Among 10 crystals of three elements, a crystal with a minimum direct gap of 0.469 eV, within 0.100 eV, is sought. Candidates are calculated one after another with vdW-DF-cx, using SIESTA. All calculations used structures that had previously been relaxed with HSE06.

For all candidates, the mean atomic mass is available beforehand, as listed below.

| candidate | structure | mean atomic mass (u) |
|---|---|---|
| CaSn2O5 | C2/c | 44.69 |
| SrMg2As2 | P-3m1 | 57.21 |
| SnPbO3 | I4/mcm | 74.78 |
| AlBN2 | R3m | 16.45 |
| CaSi2O5 | C2/c | 22.03 |
| CaPb2O5 | C2/c | 66.81 |
| CaGe2O5 | C2/c | 33.17 |
| Cd2SeS | I-42d | 83.96 |
| ScBN2 | P3m1 | 20.95 |
| GaInP2 | P3m1 | 61.62 |

Among crystals of three elements, earlier results indicate that a higher mean atomic mass mostly goes with a smaller minimum direct gap. The search uses this as a guide.

1. Beginning with ScBN2, the calculation yields a minimum direct gap of 2.137 eV.
2. Because the result lies above the target, the choice falls on a crystal with a higher mean atomic mass, namely CaSn2O5 (44.69 u). The calculated value is 1.669 eV.
3. The result lies above the target. Moving to a higher mean atomic mass, the next candidate is GaInP2 (61.62 u), which gives 0.527 eV.

This lies within the tolerance, and the crystal is accordingly the one being looked for.